Calculations with PBE in Quantum ESPRESSO 7.5 are used to locate the pressure at which the lattice parameter c of KNbCu2Se4 (Ama2) reaches 5.672 Å to within 0.007 Å. Runs are limited to 0, 1, 2 and 4 GPa, and no intermediate settings are available.

We begin at 0 GPa, which gives 5.720 Å. Physically, pressure usually shortens the lattice parameters. As the value so far is too high, the next run was made with 2 GPa, which yields 5.641 Å. From the last two runs, a linear estimate puts the target at roughly 1.2 GPa. The run at 1 GPa, the nearest available setting, gives 5.677 Å. This lies within the tolerance, and the search is complete after three runs in total.